## Biaxial strain in its plane needed for a chosen minimum direct gap in TiSn2S6 (single layer)

For TiSn2S6 (single layer), I need the biaxial strain in its plane that brings the minimum direct gap to 0.806 eV, within 0.007 eV. The runs use PBEsol in GPAW. The available settings are -1.5, -0.75, 0, +0.75 and +1.5 %, and nothing in between.

The first run, at 0 %, gives 0.904 eV.

Too high, direction unknown. I try +1.5 % and get 0.946 eV.

The last step moved away from the target. So I try -0.75 %, on the other side. Result: 0.864 eV.

A linear estimate gives about -2.34 %. I take -1.5 %, the nearest setting, and get 0.803 eV.

This is close enough to 0.806 eV. The search ends after four runs.

The runs described above, in the order they were made:

```
strain (%)  minimum direct gap (eV)
0                             0.904
1.5                           0.946
-0.75                         0.864
-1.5                          0.803
```